Calculations with PBEsol in VASP 6.6.1 are used to find the share of Li replaced by K at which LiBr (rock salt) attains a transverse speed of sound of 2.30 km/s, to within 0.03 km/s. Calculations are available only at the settings 0, 25, 75 and 100 %.

The opening run is made at 25 % and gives 2.03 km/s. The result lies below the target. Since one run alone does not indicate the direction, a second run follows at 75 %, giving 1.77 km/s. The last step moved in the wrong direction, so the next run is made on the other side, at 0 %. It gives 2.29 km/s. The result therefore matches the target of 2.30 km/s within the tolerance, and no further runs are needed.